Our question concerns GeSe (Pnma): which number of layers yields a band gap of 1.52 eV within 0.01 eV? We proceed by running HSE06@PBE calculations in GPAW 26.7.0. Structural relaxation was carried out earlier with rVV10 and not repeated for these calculations. Since calculations could be done at 1, 2, 3 and 4 layers only, the question must be answered among these values.

The first run, at 2 layers, gives 1.57 eV.

Too high so far. Since one run alone does not show which way to go, a second one follows at 3 layers, yielding 1.52 eV. This lies within the tolerance, so 1.52 eV counts as reached after two runs in total.